We're searching for the strain along [100] under uniaxial stress that gives Al8Te2Se5S (Pm) a volume per atom of 25.97 Å³, plus or minus 0.03 Å³, by running PBE+D3(BJ) in VASP at several settings. We can only run the calculation at a fixed set of settings, namely 0, +1.5, +3 and +4.5 %.

The first run, at +4.5 %, gives 26.39 Å³. The value so far is too high. We know that stretching a crystal usually gives it more volume, so the next setting should lie on the side that corrects this. That points to +3 %, which gives 26.19 Å³. Using a straight line through the two latest runs, we'd expect the target at about +1.3 %. We run the nearest setting, +1.5 %, and get 25.99 Å³. So the answer is +1.5 %, where the result is 25.99 Å³. It took three runs to get there.